This search looks for the biaxial strain in the (001) plane that brings the strain normal to the plane of HfVO4 (P-42_1m) to -1.246 %, to within 0.100 %, using PBEsol in VASP. Runs are available at -2, -1, +1 and +2 % and at no other settings.

To begin with, a run at -1 % gives 0.697 %. So far the result is too high. Physics offers a guide here: a crystal that is stretched in a plane usually gets thinner across it. Following that hint, the next run uses +2 % and yields -1.215 %. That falls inside the tolerance, which brings the search to a close.